# Finding a target Debye temperature among crystals that contain sulfur

The aim was to find which of 12 crystals that contain sulfur had a Debye temperature of 150.2 K, within 7.0 K. The Debye temperature was calculated for one candidate at a time with PW91 in SIESTA 5.4.2.

Known values of mean atomic mass for the candidates are listed below.

```
candidate     structure  mean atomic mass (u)
Hg2SeS              R3m                128.05
YS            rock salt                 60.48
ZnCd2S3           I-4m2                 64.40
NaLiS      half-Heusler                 20.66
Cd2SeS             P3m1                 83.96
CdS         zinc blende                 72.23
Mg2SeS              R3m                 39.91
Cd2SeS              R3m                 83.96
Cd3TeSeS           P3m1                 95.98
LaS           rock salt                 85.48
Mg3TeSeS           P3m1                 51.92
CdHgS2             P3m1                 94.28
```

Among crystals that contain sulfur, a higher mean atomic mass mostly went with a lower Debye temperature in earlier results, and the search made use of this.

The search began with Mg3TeSeS, whose Debye temperature came out as 248.8 K.

This was too high, so a crystal with a higher mean atomic mass came next: CdHgS2, with a mean atomic mass of 94.28 u. It gave 188.7 K.

A linear estimate from the last two results placed the target near a mean atomic mass of 121.42 u. The closest remaining candidate was Hg2SeS, at 128.05 u, which gave 145.4 K.

The search ended here, since this crystal was the one being looked for.